## Selection of a crystal with a required mean nearest-neighbour distance from crystals that contain strontium

The question addressed here is which of 12 crystals that contain strontium reaches a mean nearest-neighbour distance of 2.98 Å, with a tolerance of 0.06 Å. It is answered by calculating the mean nearest-neighbour distance with PBE in SIESTA, candidate by candidate. For all candidates, the mean atomic mass is available in advance, as shown below.

| candidate | mean atomic mass (u) |
|---|---|
| BaSrAl2Pt2 (Pmm2) | 112 |
| SrGaSiH (P3m1) | 47 |
| Cs2SrSnCl6 (P4/mmm) | 68 |
| BaSrBi6 (P4/mmm) | 185 |
| SrMgCuAs2 (P3m1) | 65 |
| SrMgCuSb2 (P3m1) | 84 |
| BaSrTi2O6 (P4/mmm) | 42 |
| SrMgCuP2 (P3m1) | 47 |
| SrCa3 (Cu3Au type) | 52 |
| SrMgCuBi2 (P3m1) | 119 |
| BaSr2Ru3O9 (P4/mmm) | 51 |
| Sr2HfRuO6 (P4/mmm) | 55 |

The search is guided by earlier results for crystals that contain strontium: in these, a higher mean atomic mass is mostly accompanied by a larger mean nearest-neighbour distance.

For the first candidate, SrMgCuAs2, the calculation yields 2.70 Å.

With the value too low, SrMgCuSb2 is chosen next for its higher mean atomic mass of 84 u. The calculation returns 2.89 Å.

Too low. The search turns to BaSrAl2Pt2, whose mean atomic mass of 112 u is higher, and finds 2.82 Å.

For BaSrAl2Pt2 the value moved in the wrong direction. This indicates that the mean atomic mass does not fully determine the result, and the search goes on. With the value too low, SrMgCuBi2 is chosen next for its higher mean atomic mass of 119 u. The calculation returns 2.96 Å.

This crystal therefore meets the target of 2.98 Å within the tolerance and is the one sought.